# Finding a target maximum zone-centre phonon frequency without LO shift among crystals of four elements

The target is a maximum zone-centre phonon frequency without LO shift of 779.8 cm⁻¹, with a tolerance of 20.0 cm⁻¹, among 11 crystals of four elements. Each candidate is calculated separately with SevenNet-0 in SevenNet. The table lists the mean nearest-neighbour distance for each candidate, as obtained in earlier calculations.

| candidate | mean nearest-neighbour distance (Å) |
|---|---|
| Pd3IrSi3Ge (Pm) | 2.46 |
| LaLuSi2O7 (C2) | 1.76 |
| Ti2CoPtSi2 (P2_1/m) | 2.42 |
| CrWMo2N4 (P-3m1) | 2.14 |
| LaTiFe4Si4 (C2/m) | 2.37 |
| CaLaAlO4 (I4mm) | 2.06 |
| YScInN3 (I4mm) | 2.30 |
| Th2AsPTe2 (P-4m2) | 3.08 |
| ZnCdSiO4 (Imma) | 1.91 |
| TiW2CN2 (P-6m2) | 2.18 |
| Ba3Ti2SnO9 (Pmm2) | 2.13 |

For crystals of four elements, earlier results link a larger mean nearest-neighbour distance to a lower maximum zone-centre phonon frequency without LO shift in most cases. This is used to pick the next candidate.

First up is LaLuSi2O7. Its maximum zone-centre phonon frequency without LO shift comes out at 957.9 cm⁻¹. The result is above the target, so I moved to a crystal with a larger mean nearest-neighbour distance, namely Ba3Ti2SnO9 at 2.13 Å. It gives 673.0 cm⁻¹. Linearly, the last two results point to a mean nearest-neighbour distance near 1.99 Å. The next candidate is CaLaAlO4, whose mean nearest-neighbour distance of 2.06 Å is nearest, and it gives 689.4 cm⁻¹. The result is below the target, so I moved to a crystal with a smaller mean nearest-neighbour distance, namely ZnCdSiO4 at 1.91 Å. It gives 707.7 cm⁻¹. No hit this time. The computed values point to a mean nearest-neighbour distance between 1.76 Å and 1.91 Å for the crystal we are after, and no remaining candidate sits in that range. ZnCdSiO4 came closest with 707.7 cm⁻¹.